Among 11 crystals of space group P4/mmm that contain ruthenium, one with a Grüneisen parameter of 1.62 is sought. The tolerance is 0.03. Candidates are calculated one after the other with PBEsol in Quantum ESPRESSO 7.5. Each candidate already has a calculated bulk modulus. The values are as follows.

| candidate | bulk modulus (GPa) |
|---|---|
| Sc2CuRu | 129.18 |
| TiRu2Si | 263.81 |
| ScZrRu2 | 181.96 |
| PdRu | 272.91 |
| NbAlRu2 | 240.11 |
| Ti2BeRu | 179.35 |
| CuRu | 242.92 |
| IrRu | 369.93 |
| RuOsSi2 | 294.51 |
| CoRuSi2 | 255.49 |
| Al2NiRu | 193.64 |

Earlier results for crystals of space group P4/mmm that contain ruthenium show a trend. Those with a higher bulk modulus mostly have a larger Grüneisen parameter. This guides the choice. The rule applies only to crystals of space group P4/mmm that contain ruthenium.

The search starts with CuRu. The result is 2.39.

This lies above the target. The search moves to a lower bulk modulus. The candidate is Sc2CuRu (129.18 GPa), and it gives 1.62.

The match is found. The search ends here, after two runs.